We search 14 crystals that contain gadolinium for a volume per atom of 32.9 Å³, within 0.5 Å³, calculating one candidate at a time with MACE-MPA-0 in MACE 0.3.16. Each candidate's mean atomic mass is known beforehand and is given here.

```
candidate                  mean atomic mass (u)
LiGdSe2 (R-3m)                             80.5
GdGa (Cmcm)                               113.5
YbGdAl2O6 (P-3m1)                          48.0
GdC2 (I4/mmm)                              60.4
NaGdO2 (I4_1/amd)                          53.1
GdCo3Ni2 (Cmmm)                            75.2
GdAlO3 (cubic perovskite)                  46.4
GdZn (CsCl type)                          111.3
GdNiBi (half-Heusler)                     141.6
Gd2AsO2 (I4/mmm)                           84.3
Gd2WSiO8 (I-4)                             54.5
GdBi (rock salt)                          183.1
GdYV2O8 (I-4m2)                            39.7
GdAl2GaO6 (Cm)                             37.7
```

Among crystals that contain gadolinium, a higher mean atomic mass has mostly gone with a larger volume per atom in earlier results, and the search uses this as a guide.

1. A first calculation for Gd2WSiO8 gives 12.4 Å³.
2. This lies below the target. With its higher mean atomic mass of 183.1 u, GdBi is calculated next and gives 32.8 Å³.

With a result inside the tolerance, this is the crystal sought, found after two runs.